This search targets a volume per atom of 26.0 Å³ (within 0.1 Å³) among 12 crystals that contain oxygen. I calculate candidates one by one with PBEsol in Quantum ESPRESSO.

The mean atomic mass is already known for every candidate and is listed below.

<table>
<tr><th>candidate</th><th>structure</th><th>mean atomic mass (u)</th></tr>
<tr><td>KYCu2O4</td><td>Amm2</td><td>39.9</td></tr>
<tr><td>Ge2N2O</td><td>Cmc2_1</td><td>37.9</td></tr>
<tr><td>Ti3GaO6</td><td>R3</td><td>30.9</td></tr>
<tr><td>NaHO</td><td>P2_1/m</td><td>13.3</td></tr>
<tr><td>LaIO</td><td>P4/nmm</td><td>93.9</td></tr>
<tr><td>LaZnO2</td><td>P4/mmm</td><td>59.1</td></tr>
<tr><td>K3TaNb2O9</td><td>Cm</td><td>41.9</td></tr>
<tr><td>Li2NbVO6</td><td>Fm-3m</td><td>25.4</td></tr>
<tr><td>Al2O3</td><td>Pbcn</td><td>20.4</td></tr>
<tr><td>ZrNiO3</td><td>R-3</td><td>39.6</td></tr>
<tr><td>KZr2BiO6</td><td>P4/mmm</td><td>52.7</td></tr>
<tr><td>Ca2HfPtO6</td><td>C2/m</td><td>55.0</td></tr>
</table>

In earlier results for crystals that contain oxygen, candidates with a higher mean atomic mass mostly showed a larger volume per atom. I choose the next candidate accordingly.

ZrNiO3 is calculated first and gives 11.1 Å³. The result falls short of the target. I therefore choose LaIO, whose mean atomic mass is higher at 93.9 u, and obtain 26.0 Å³. The value agrees with 26.0 Å³ within the tolerance, so this crystal is the answer to the search.